Among 8 elemental crystals, one with a maximum zone-centre phonon frequency without LO shift of 276 cm⁻¹ is sought, within 10 cm⁻¹. The candidates are calculated one by one with TPSS in VASP 6.6.1. Previously calculated values of the mean nearest-neighbour distance are shown below. Each row is one candidate.

| candidate | structure | mean nearest-neighbour distance (Å) |
|---|---|---|
| Ge | diamond | 2.4898 |
| Ge | P6_3/mmc | 2.4851 |
| C | diamond | 1.5467 |
| Se | P3_121 | 2.4119 |
| Sn | diamond | 2.8638 |
| Si | diamond | 2.3604 |
| Te | P3_121 | 2.8771 |
| Ir | hcp | 2.7256 |

Earlier results for elemental crystals show a trend. Those with a larger mean nearest-neighbour distance mostly have a lower maximum zone-centre phonon frequency without LO shift. This trend guides the choice of candidates. First, C is calculated. It gives 1293 cm⁻¹. The last result is too high. A larger mean nearest-neighbour distance should help, so Ir (2.7256 Å) is calculated. It gives 201 cm⁻¹. A straight line through the last two results puts the target at a mean nearest-neighbour distance of about 2.6446 Å. Of the crystals left, Ge (diamond) comes nearest, with 2.4898 Å. It gives 281 cm⁻¹. The value for Ge (diamond), 281 cm⁻¹, is within the tolerance. The search is complete.